The aim is to find which of 14 crystals of space group R-3m that contain oxygen has a maximum zone-centre phonon frequency without LO shift of 516.8 cm⁻¹, within 10.0 cm⁻¹. The maximum zone-centre phonon frequency without LO shift is calculated for one candidate at a time with PET-OMAD-S in UPET 0.3.1. The bulk modulus of each candidate is known from earlier calculations and is listed below.

| candidate | bulk modulus (GPa) |
|---|---|
| NaTlO2 | 78 |
| CaMgO2 | 129 |
| CoPtO2 | 258 |
| KLaO2 | 98 |
| Mg3ZnSi2O8 | 183 |
| Ba2CuClO2 | 44 |
| SrHgO2 | 60 |
| Ba2CuBrO2 | 43 |
| KTlO2 | 78 |
| GaAuO2 | 167 |
| Ni3Pb2O2 | 68 |
| InCuO2 | 132 |
| Mg3ZnGe2O8 | 171 |
| Ni3O2 | 112 |

For crystals of space group R-3m that contain oxygen, earlier results link a higher bulk modulus with a higher maximum zone-centre phonon frequency without LO shift in most cases. Candidates are picked on that basis. The first calculation, for InCuO2, yields a maximum zone-centre phonon frequency without LO shift of 651.0 cm⁻¹. Since the value is above the target, a crystal with a lower bulk modulus is chosen next. This is Ni3Pb2O2 (68 GPa), which gives 516.7 cm⁻¹. The result matches the target of 516.8 cm⁻¹ within the tolerance, so this crystal is the one sought.